The question is which biaxial strain in the (0001) plane brings the band gap of NaRhO2 (R-3m) to 1.683 eV, with a tolerance of 0.008 eV. It is answered with r2SCAN calculations in GPAW 26.7.0. Geometries come from a prior relaxation with PBEsol. Only the following settings can be computed: -0.75, 0, +0.75 and +1.5 %.

The initial run is at -0.75 %. It gives 1.714 eV.
The first run used the setting at one end of the range. Its value was too high. Only settings on one side are left, so 0 % is next. It gives 1.688 eV.
The run at 0 % gives 1.688 eV, which meets the target of 1.683 eV after two runs.